Screening of crystals of space group I-4m2 by volume per atom

This section describes a search among 13 crystals of space group I-4m2 for a volume per atom of 25.72 Å³, with a tolerance of 0.30 Å³. Calculations are performed with Stillinger-Weber in LAMMPS 22 Jul 2025, one candidate at a time.

The mean atomic mass of each candidate is already known and is listed in the following table.

| candidate | mean atomic mass (u) |
|---|---|
| Cd5Te4Se | 115.1 |
| Hg3Te2S | 148.2 |
| Zn2Cd3TeS4 | 72.4 |
| Hg5TeS4 | 125.9 |
| Hg3SeS2 | 124.1 |
| ZnCd2Se3 | 87.9 |
| ZnHg2S3 | 93.8 |
| CdHg4S5 | 107.5 |
| Cd2HgSeS2 | 94.8 |
| ZnHg2Se3 | 117.2 |
| CdHg2S3 | 101.6 |
| Zn5Te4Se | 91.6 |
| ZnHg2Te3 | 141.6 |

In earlier results for crystals of space group I-4m2, the volume per atom is mostly larger when the mean atomic mass is higher. The selection of candidates is based on this. The search starts with Zn5Te4Se, which gives 27.22 Å³. A lower mean atomic mass is sought in the next candidate because the last result lies above the target. This leads to ZnCd2Se3, with 87.9 u, which gives 25.94 Å³. The search is complete after two runs: ZnCd2Se3 gives 25.94 Å³, which meets the target of 25.72 Å³.